## Finding the strain along [110] under uniaxial stress that gives TaAl2Ir (I-4m2) a chosen density

The question is at which strain along [110] under uniaxial stress the density of TaAl2Ir (I-4m2) reaches 11.87 g/cm³, within 0.01 g/cm³. Calculations with PBEsol in VASP answer it. The calculations cover only the settings -2.4, -1.2, 0, +1.2 and +2.4 %.

At -1.2 %, the first run gives 11.80 g/cm³. The result so far is too low. Since stretching a crystal usually lowers its density, the next setting is -2.4 %. It gives 11.87 g/cm³. This meets the target of 11.87 g/cm³ within the tolerance. The search is complete.